## Biaxial strain in the (0001) plane and the density of states near the Fermi level of TiWSiC (R3m): locating a target value

Exercise: at which biaxial strain in the (0001) plane does the density of states near the Fermi level of TiWSiC (R3m) reach 0.671 states/eV per atom, within 0.005 states/eV per atom? We answer this with calculations using PBEsol in VASP 6.6.1. Only the following settings can be computed: -2.4, -1.2, 0, +1.2 and +2.4 %.

We start at −2.4 %. The result is 0.780 states/eV per atom.

Step 2. The value from the first run is too high. That run used an end setting, so all remaining settings lie on one side of it. We take −1.2 % next. The result is 0.773 states/eV per atom.

The last step went the right way, but not far enough. So the next run is at 0 %, further on. It gives 0.747 states/eV per atom.

Draw a straight line through the last two results. It meets the target near +3.5 %. We run at +2.4 %, the closest setting. The result is 0.674 states/eV per atom.

This value is close enough to the target of 0.671 states/eV per atom. The search stops here.

The next table sums up every run described above. The order is the order of the runs.

| strain (%) | DOS within 0.2 eV of the Fermi level (states/eV per atom) |
|---|---|
| −2.4 | 0.780 |
| −1.2 | 0.773 |
| 0 | 0.747 |
| 2.4 | 0.674 |